## Adjusting strain along [100] under uniaxial stress to reach a set mean nearest-neighbour distance in LaLuO3 (C2/m)

At which strain along [100] under uniaxial stress would the mean nearest-neighbour distance of LaLuO3 (C2/m) come to 2.2437 Å, within 0.0007 Å? This was determined by MACE-MPA-0+D3(BJ) calculations in MACE. Runs were possible only at the following settings: -1, 0, +1 and +2 %.

Starting at 0 %, the calculated value was 2.2457 Å. The run left the value too high. As stretching a crystal usually moves its atoms apart, the setting was moved to -1 %, and the result was 2.2423 Å. The workflow stopped without success. Neither -1 % nor 0 %, adjacent among the available settings, gave a result within the tolerance, although the target of 2.2437 Å lay between them. -1 % was the closer, giving 2.2423 Å. A linear estimate put the matching setting at about -0.6 %.